**Finding the share of Si replaced by Ge that gives TiSi2 (Cmcm) a chosen lattice parameter b**

Task: find the share of Si replaced by Ge that brings the lattice parameter b of TiSi2 (Cmcm) to 13.648 Å. The result may deviate by 0.007 Å. We compute with PET-MAD-S 1.6 in UPET. We can run the calculation at 0, 5, 12.5 and 25 %, and at no other setting.

The first run is at 5 %. It gives 13.608 Å.

This is too low. One run does not show which way to go. A second run at 12.5 % gives 13.649 Å.

This is within the tolerance. The search ends.

For exactly 13.648 Å, interpolation gives a setting of about 12.32 %.